Which of 8 zirconium-doped crystals has a change in volume per atom of 1.26 %, within 0.04 %? Runs with CHGNet 0.3.0+D3(BJ) in the chgnet package test one candidate at a time.

Earlier calculations give the distance to the site's neighbours of each candidate. The table lists them.

```
candidate     crystal structure                      defect  mean distance to neighbours (Å)
Hf3SeS5                    P3m1  Zr-doped, cell of 36 atoms                             2.62
LaYTa2O8                     P2  Zr-doped, cell of 24 atoms                             2.16
ScTaO4                   I4_1md  Zr-doped, cell of 36 atoms                             2.11
Li2TaNbO6                   R-3  Zr-doped, cell of 40 atoms                             2.09
Bi2Sb2Te3Se3                R3m  Zr-doped, cell of 30 atoms                             2.72
LuYAl2O6                   Imm2  Zr-doped, cell of 40 atoms                             2.17
AlGaO3                      R32  Zr-doped, cell of 40 atoms                             2.11
Sc2AlGaO6                    R3  Zr-doped, cell of 40 atoms                             2.12
```

Earlier data on zirconium-doped crystals: distance to the site's neighbours and change in volume per atom mostly move in opposite directions. So a larger distance to the site's neighbours points to a smaller change in volume per atom. This guides the selection. The first candidate, Zr-doped Bi2Sb2Te3Se3, gives -0.67 %. Below the target. Next candidate: Zr-doped LaYTa2O8, with a smaller distance to the site's neighbours of 2.16 Å. Result: 1.22 %. This is the crystal we were looking for. No further candidate is needed.